### Choosing the biaxial strain in the (010) plane for a set volume per atom in Ni3PdGe4 (Pm)

Wanted is the biaxial strain in the (010) plane at which the volume per atom of Ni3PdGe4 (Pm) comes to 13.68 Å³, give or take 0.01 Å³. The answer comes from calculations with PBEsol in VASP 6.6.1. Results can be obtained at -2.4, -1.6, -0.8 and 0 % only.

At 0 %, the first calculation gives 13.82 Å³. So far the value is too high. It is known that stretching a crystal usually gives it more volume. This points to -0.8 % as the next setting. The result is 13.76 Å³. The linear estimate from the last two runs is about -1.87 %. The next run uses the nearest available setting, -1.6 %, and gives 13.68 Å³. This is within the tolerance of the target. The search ends with three runs in total.